For VRuO4 (Cmmm), we look for the strain along [001] under uniaxial stress that brings the volume per atom to 10.09 Å³, allowing a deviation of 0.01 Å³, and we do so by running vdW-DF-cx calculations in SIESTA. Here the choice is limited: a run can be performed at -2.4, -1.2, 0, +1.2 and +2.4 %, and at no other setting.

Our first run is made at −2.4 % and returns 9.91 Å³. So far the result is too low. Physics tells us that stretching a crystal usually gives it more volume, and following that hint we move to 0 %, where the value comes out at 10.00 Å³.

By a linear estimate from the last two runs, the target should lie at about +2.4 %. The run at +2.4 %, the nearest setting available, gives 10.09 Å³. Since this is within the tolerance of the target, the search ends at this point.